For Zr3HfTiN5 (Cm), the strain along [001] under uniaxial stress is sought that brings the transverse strain to 0.556 %, within 0.070 %, using PBEsol calculations in Quantum ESPRESSO. Only the settings -2.4, -1.2, +1.2 and +2.4 % can be computed.

Starting at +1.2 %, the value is -0.353 %. So far the result is too low. Because a crystal that is stretched in one direction usually shrinks across it, the search moves to -2.4 %. The result there is 0.736 %. The target lies between the results at -2.4 % and +1.2 %, so the next run is at -1.2 %. It gives 0.365 %. No available setting reaches 0.556 % within tolerance. The target lies between the results for -2.4 % and -1.2 %, and -2.4 % is the closer, at 0.736 %. A linear estimate places the target at about -1.8 %.